# Identifying a crystal among crystals of two elements with a required transverse speed of sound

This brief records a search among 13 crystals of two elements for a transverse speed of sound of 1.3 km/s (tolerance 0.1 km/s). Each candidate is calculated in turn with the unnamed code at the r2SCAN level.

The mean nearest-neighbour distance of each candidate is known from earlier calculations and is listed below.

| candidate | mean nearest-neighbour distance (Å) |
|---|---|
| Li5Zr2 (R-3m) | 2.736 |
| PtGe2 (Pnnm) | 2.505 |
| KCl (rock salt) | 3.147 |
| FeSi2 (P4/mmm) | 2.340 |
| GePb (wurtzite) | 2.741 |
| LaSb (rock salt) | 3.281 |
| Hf5Se4 (I4/m) | 2.755 |
| Ga2S3 (R-3c) | 2.390 |
| HgSe (zinc blende) | 2.678 |
| Si5Ge (P3m1) | 2.362 |
| NiS (NiAs type) | 2.364 |
| Sc3Tl (Cu3Au type) | 3.198 |
| IrO2 (Pa-3) | 1.997 |

In earlier results for crystals of two elements, the mean nearest-neighbour distance and the transverse speed of sound mostly move in opposite directions, so that a larger mean nearest-neighbour distance tends to accompany a lower transverse speed of sound. This informs the choice of candidate.

IrO2 is calculated first. Its transverse speed of sound is 3.5 km/s. The value lies above the target. Moving to a larger mean nearest-neighbour distance, the next choice is HgSe (mean nearest-neighbour distance: 2.678 Å), with the result 1.3 km/s. HgSe meets the target with 1.3 km/s, after two runs.